# Finding the biaxial strain in the (110) plane that gives AlCu3 (Fm-3m) a chosen in-plane stress

We look for the biaxial strain in the (110) plane that brings the in-plane stress of AlCu3 (Fm-3m) to -2.028 GPa, with a tolerance of 0.400 GPa, using SCAN+rVV10 calculations in VASP. Calculations are possible at -1.5, -0.75, +0.75 and +1.5 %, but not at any setting in between.

We start at +1.5 %, which gives 3.941 GPa. Our value is too high. It is known that more stretching needs more tensile stress, so the search continues with +0.75 %. This gives 2.103 GPa. A linear estimate from the last two runs puts the target at about -0.94 %. The nearest setting we can use is -0.75 %, giving -2.253 GPa. As this falls within the tolerance, we stop the search, having made three runs in total.